# Finding the right biaxial strain in the (11-20) plane for the mean nearest-neighbour distance of Ti3Co7Mo3 (R3m)

Which biaxial strain in the (11-20) plane puts the mean nearest-neighbour distance of Ti3Co7Mo3 (R3m) at 2.438 Å, allowing 0.002 Å either way? Runs with PET-OMAD-S in UPET 0.3.1 provide the answer. The calculations could be run only at -1.5, -0.75, 0, +0.75 and +1.5 %.

A first run at 0 % returns 2.453 Å. The result is too high. Basic physics says that stretching a crystal usually moves its atoms apart. This makes −0.75 % the sensible next setting. It returns 2.437 Å. It lies within the tolerance of the target. No further run is needed. By interpolation, the value would hit 2.438 Å exactly at roughly −0.703 %.